At which pressure does the lattice parameter a of TaNb2N3 (Immm) come to 3.043 Å, within 0.001 Å? We run MACE-MPA-0 calculations in MACE to find out. At present the workflow accepts just the settings 0, 2, 4 and 6 GPa.

The first result is 3.066 Å, at 0 GPa. The last run leaves the value too high. It is known that pressure usually shortens the lattice parameters. Accordingly, the next run takes 4 GPa, giving 3.050 Å. Drawing a straight line through the last two results, we expect the target at about 5.7 GPa. The closest setting we can use is 6 GPa, which gives 3.043 Å. This falls within the tolerance, which completes the search in three runs.